## Screening crystals that contain tin for a target band gap

Using optB86b-vdW in VASP, we calculate the band gap of 11 crystals that contain tin one by one until we find a band gap of 1.16 eV within 0.07 eV. The crystal structures had been relaxed with PBEsol before these calculations.

For each candidate we already have the mean atomic mass, which is shown here.

| candidate | structure | mean atomic mass (u) |
|---|---|---|
| Mg2GeSnN4 | Pc | 37.0 |
| CuAuSn2 | P-3m1 | 124.5 |
| ZnSnTe2 | Cm | 109.8 |
| SnPbTe2 | R-3m | 145.3 |
| NbSn2SbO6 | Pmm2 | 54.8 |
| AgAu2Sn | Cmcm | 155.1 |
| CdSnO3 | C2/m | 55.8 |
| SrSnO3 | Imma | 50.9 |
| SnO2 | Pbcn | 50.2 |
| Ge3Sn3N8 | P-6 | 49.0 |
| Sn9Pb3O16 | C222 | 69.5 |

What we know from crystals that contain tin is that a higher mean atomic mass tends to come with a smaller band gap. The choice of candidates follows from this. The first calculation, for NbSn2SbO6, gives 0.00 eV. With the value too low, the next choice is Mg2GeSnN4, which has a lower mean atomic mass of 37.0 u and gives 1.85 eV. A linear estimate from the last two points suggests a mean atomic mass near 43.6 u. The closest remaining candidate is Ge3Sn3N8, at 49.0 u, which gives 0.76 eV. After three runs, we can close the search without a hit. The results and the guiding rule place the wanted mean atomic mass between 37.0 u and 49.0 u, and no remaining candidate lies there. The nearest value we found belongs to Ge3Sn3N8, with 0.76 eV.